**Searching crystals of four elements for a chosen formation energy**

This search goes through 13 crystals of four elements to find one with a formation energy of −1.120 eV/atom, within 0.090 eV/atom. The formation energy is calculated with r2SCAN in GPAW, one candidate at a time.

From earlier calculations we already know the mean nearest-neighbour distance of each candidate. The table lists them.

```
candidate   structure  mean nearest-neighbour distance (Å)
Ti2TaNbCu4     P4/mmm                               2.6606
ZrTiMoSi6          P2                               2.5574
Zn6Te4SeS        C222                               2.5107
GeSn2Te2Se       P3m1                               2.9047
Mg2SiSnO6          Cm                               1.8301
Cs2InAgF6       Fm-3m                               2.3457
GaCd2CuSe4      I-42m                               2.4916
CsRbPtI6        F-43m                               3.0072
YScAlN3          Imm2                               2.1572
Si2GeSnO8        Imm2                               1.8051
ZrTiSi2Ge2         C2                               2.6385
PtPbTeSe       P4/mmm                               2.8826
TaVSiC            R3m                               2.2219
```

Earlier results for crystals of four elements show that those with a larger mean nearest-neighbour distance mostly have a higher formation energy. We can use this to guide the choice.

1. We begin with Cs2InAgF6. Its calculated formation energy is −2.632 eV/atom.
2. This is too low, so a crystal with a larger mean nearest-neighbour distance is taken next: CsRbPtI6, with 3.0072 Å. It gives −1.110 eV/atom.

This crystal matches the target, which ends the search after two runs.